This search looked for the thickness of a film with (11-20) faces that brought the band gap of Zn4TeSe2S (P3m1) to 1.84 eV, with a tolerance of 0.07 eV, using LDA in SIESTA. The geometries had been relaxed with a different method, PBEsol, prior to these calculations. Runs were possible only at the following settings: 4, 6, 8 and 10 Å.

Starting at 4 Å, the calculated value was 3.21 eV.

A value that was too high came from the first run, which had used the setting at the end of the range. The search therefore continued with 8 Å on the only side left, and this run gave 2.16 eV.

Continuing in the same direction, the next run was made at 10 Å. The result was 1.82 eV.

This was within the tolerance of the target, and the search ended after three runs.